**Screening crystals of four elements for a target degree of spin polarisation near the Fermi level**

Among 10 crystals of four elements, the aim is a degree of spin polarisation near the Fermi level of 16.48 % within 4.00 %. Candidates are calculated one after another with r2SCAN+rVV10 in VASP 6.6.1. With r2SCAN, the crystal structures had been relaxed prior to the calculations reported here.

Below, each candidate appears with its known mean atomic mass.

| candidate | structure | mean atomic mass (u) |
|---|---|---|
| Al4CoCu2Pt | Cmmm | 61.1 |
| LaTiAl2O6 | P4/mmm | 33.7 |
| TaCrWN3 | P3m1 | 76.5 |
| HfTiCrN3 | Imm2 | 53.4 |
| SrCaRu2O6 | Imm2 | 42.6 |
| V2IrRuO6 | R3 | 49.1 |
| CoNiPdPt | P2/m | 104.8 |
| Ti2Cu5AgW2 | P4mm | 88.9 |
| Sr2ZrRuO6 | I4/m | 46.4 |
| Sr2RuSnO6 | P4/mmm | 49.1 |

Since earlier results for crystals of four elements show a lower degree of spin polarisation near the Fermi level mostly where the mean atomic mass is higher, the candidates are chosen with this in mind.

For Sr2RuSnO6, the first candidate, the result is 91.74 %.

Since the result is too high, the next candidate has a higher mean atomic mass. Ti2Cu5AgW2, with 88.9 u, gives 9.03 %.

Since the result is too low, the next candidate has a lower mean atomic mass. TaCrWN3, with 76.5 u, gives 13.81 %.

The target of 16.48 % is met within the tolerance by this crystal, and no further candidates are needed.